At what share of Cu replaced by Ag does the lattice parameter c of Cu3TeS3Cl (R3m) reach 10.36 Å, to within 0.06 Å? We answer this with calculations using PBE in VASP 6.6.1. Runs are available only at 0, 33.3, 66.7 and 100 %, and no intermediate settings may be used.

Our first run is made at 66.7 %, and it gives 11.04 Å. This is too high, and a single run does not tell us which way to go, so we make a second run at 100 %. It gives 11.48 Å. Drawing a straight line through the last two results, we expect the target near 15 %. We therefore run at 0 %, the closest setting available, and obtain 10.33 Å. Since this is close enough to the target of 10.36 Å, no further runs are needed.